This part asks at which biaxial strain in the (001) plane the minimum direct gap of Sr2HfSnO6 (I4/m) comes to 4.36 eV, with a tolerance of 0.01 eV. To answer this, calculations were run with vdW-DF in SIESTA 5.4.2. A separate method, PBEsol, was used to relax the crystal structures before these calculations were made. It should be kept in mind that runs are possible only at -1.5, -1, -0.5 and 0 %.

The value at −1.5 %, the first setting tried, is 4.47 eV. Since the first result was too high and it came from the setting at the very end of the range, the search had to move in the only direction left. This led to −1 %, which gave 4.42 eV. Drawing a straight line through the last two results puts the target at about −0.40 %. The closest available setting is −0.5 %, and there the value is 4.37 eV. This meets the target of 4.36 eV within the tolerance, and the search ends.